## Finding the pressure that gives Sr2AlSbO6 (Fm-3m) a target lattice parameter a

We search for the pressure at which the lattice parameter a of Sr2AlSbO6 (Fm-3m) reaches 7.67 Å within 0.01 Å, computing each run with PBE+D4 in VASP 6.6.1. Runs are possible only at 0, 5, 10, 15 and 20 GPa, and the search therefore stays within this set.

Starting at 0 GPa, we find 7.81 Å. So far the value is too high. We know that pressure usually shortens the lattice parameters. The next run therefore uses 10 GPa and returns 7.67 Å. The value falls within the tolerance. We stop the search.